# Search among crystals of space group R3m for a given formation energy

One candidate at a time, HSE06 calculations in VASP 6.6.1 give the formation energy of 10 crystals of space group R3m, until one reaches -0.49 eV/atom within 0.04 eV/atom.

Each candidate's mean atomic mass is already available, as listed below.

```
candidate   mean atomic mass (u)
ScCdPS                      55.1
ZnAl4As4S                   50.5
ScAgSeS                     66.0
Mg2Zn2SeS3                  44.3
ZnGa4As4S                   67.6
ZnAl4As4Se                  55.2
BeHg2PbTe4                 141.0
In4CdP4S                    72.8
BaScNbSnO6                  49.0
AlBN2                       16.5
```

For crystals of space group R3m, earlier results show mean atomic masses and formation energies rising together in most cases, and the choice of candidates follows this.

We start with BaScNbSnO6, which gives -2.81 eV/atom.

To raise the result, BeHg2PbTe4 is chosen for its higher mean atomic mass of 141.0 u. It gives -0.23 eV/atom.

This is too high, so a crystal with a lower mean atomic mass is next: In4CdP4S, at 72.8 u. It gives -0.40 eV/atom.

Too high, so we move to a lower mean atomic mass: ScAgSeS, with 66.0 u, gives -1.32 eV/atom.

Since the value falls short of the target, ZnGa4As4S follows, with a higher mean atomic mass (67.6 u) and a result of -0.55 eV/atom.

Of the values computed in five runs, the one for ZnGa4As4S (-0.55 eV/atom) came closest. By those results and the search rule, the wanted crystal should have a mean atomic mass between 67.6 u and 72.8 u. No untried candidate falls there, so the search ends without a result.